### Finding the biaxial strain in its plane that gives ZnPbSe2 (single layer) the wanted minimum direct gap

We want to find the biaxial strain in its plane at which ZnPbSe2 (single layer) has a minimum direct gap of 1.8 eV, within 0.1 eV. The runs are done with PBE0@PBE in GPAW 26.7.0. Before the calculations, all structures were relaxed with a different method, PBE. Keep in mind that calculations are available only at 0, +1.5, +3 and +4.5 %, so the answer has to be one of these settings.

Starting at +1.5 %, we find 2.4 eV. Since the result lies above the target and a single run shows no trend, we add a run at +3 %. It gives 2.1 eV. A linear estimate from the last two points puts the target near +4.5 %. We take the closest setting, +4.5 %, and obtain 1.8 eV. That is within the tolerance, which ends the search after three runs.